Calculations with r2SCAN+D3(BJ), performed in VASP 6.6.1, are used to locate the share of Mo replaced by W at which NbMo3Se8 (Pmm2) has a lattice parameter c of 5.7870 Å, within 0.0005 Å. Within this study, a crystal can be computed at 0, 33.3, 66.7 and 100 % only.

At 33.3 %, the starting point, the calculation returns 5.7931 Å.

The result is too high. To learn which way the value moves, a second calculation is made at 100 %, which returns 5.7841 Å.

The two latest results, joined by a straight line, suggest about 79 %. At 66.7 %, the closest available value, the calculation gives 5.7873 Å.

With 5.7873 Å at 66.7 %, the target of 5.7870 Å is reached, and three runs have been made in total.